**Locating the biaxial strain in the (0001) plane at which La4Zr3O12 (R-3) attains a given mean nearest-neighbour distance**

To establish the biaxial strain in the (0001) plane that gives La4Zr3O12 (R-3) a mean nearest-neighbour distance of 2.1640 Å (tolerance 0.0010 Å), a series of MACE-MPA-0 calculations was performed with MACE 0.3.16. Runs are available at -1, -0.5, 0, +0.5 and +1 % and at no other settings.

At 0 %, the initial run gave a value of 2.1687 Å. The next setting, -1 %, was selected on physical grounds: the value so far was too high, and stretching a crystal usually moves its atoms apart. This run gave 2.1583 Å. A straight line through the last two points reaches the target at about -0.45 %. The nearest available setting is -0.5 %, which gave 2.1634 Å. The result is within the tolerance, and no further runs were needed. In total the search took three runs.